Among 15 crystals of space group P4/mmm, one with a minimum direct gap of 2.40 eV (tolerance 0.10 eV) is sought. The minimum direct gap is calculated candidate by candidate using PBEsol in VASP. Previously calculated values of the formation energy are as follows for each candidate.

```
candidate,formation energy (eV/atom)
Na4BrCl3,-1.66
BaSrLi2F6,-3.51
CaCdO2,-2.09
Lu2MgTiO6,-2.96
Rb5PCl2,-0.96
Rb2TaNbO6,-2.63
Ba3Zr2HfO9,-3.46
CsRbH2,-0.16
BaHfIn2O6,-1.87
YBi2IO4,-2.06
HfGe2SnO6,-1.68
Ba4Zr2HfSnO12,-3.16
Sr3Zr2HfO9,-3.40
Sr2CeSnO6,-2.71
Ba2SrTi3O9,-3.24
```

Earlier results for crystals of space group P4/mmm show that those with a higher formation energy mostly have a smaller minimum direct gap, which guides the choice of candidate. The search starts with CaCdO2, which gives 1.14 eV. This is too low, so a crystal with a lower formation energy is tried next: Lu2MgTiO6, whose formation energy is -2.96 eV/atom. It gives 2.46 eV. This is the crystal being sought, so the search ends here.